For Ga5As3P2 (I-4m2), the strain along [100] under uniaxial stress is varied until the uniaxial stress is within 0.10 GPa of -1.19 GPa. The runs use PBE in VASP 6.6.1. Only the following settings can be computed: -1, -0.5, +0.5 and +1 %.

The first run, at -0.5 %, gives -0.58 GPa. The value so far is too high. Since more stretching needs more tensile stress, the next setting is -1 %, which gives -1.18 GPa. This run is within the tolerance. No further settings are tried.